Adjustment of the pressure to reach a chosen mean nearest-neighbour distance for TaSe2 (R3m)

The aim here is to find the pressure at which TaSe2 (R3m) has a mean nearest-neighbour distance of 2.624 Å, within 0.002 Å, using rVV10 calculations in the unnamed plane-wave code. The workflow supports runs at the following settings only: 0, 2, 4, 6 and 8 GPa.

We start at 6 GPa, which gives 2.603 Å. Because pressure usually brings the atoms closer together and the current value is too low, the workflow selects 2 GPa as the next setting. It returns 2.623 Å. As this falls within the tolerance, the search is complete after two runs.